Among 10 crystals of space group Pm-3m that contain silicon, a crystal with a shear modulus of 65.24 GPa, within 2.00 GPa, was sought. Candidates were calculated one after another using PET-OMat-S in UPET 0.3.1. Values of formation energy for each candidate, taken from earlier calculations, were as follows.

| candidate | formation energy (eV/atom) |
|---|---|
| Mg8SiGe3 | −0.240 |
| Co3RuSi8 | −0.388 |
| CoRu3Si8 | −0.316 |
| NbSi3N4 | 0.173 |
| La3InSi | −0.261 |
| NiRu3Si8 | −0.322 |
| Hf3SiN4 | −1.208 |
| Ti3NiSi8 | −0.127 |
| Ni3RuSi8 | −0.370 |
| NiPd3Si8 | −0.240 |

In earlier results for crystals of space group Pm-3m that contain silicon, a lower shear modulus was mostly found where the formation energy was higher. This trend guided the search.

NiRu3Si8 was calculated first and gave 50.69 GPa.

The value was too low. The search moved to a lower formation energy with Co3RuSi8 (−0.388 eV/atom), which gave 65.36 GPa.

This crystal met the tolerance, and the search ended with it. In total, two runs were made.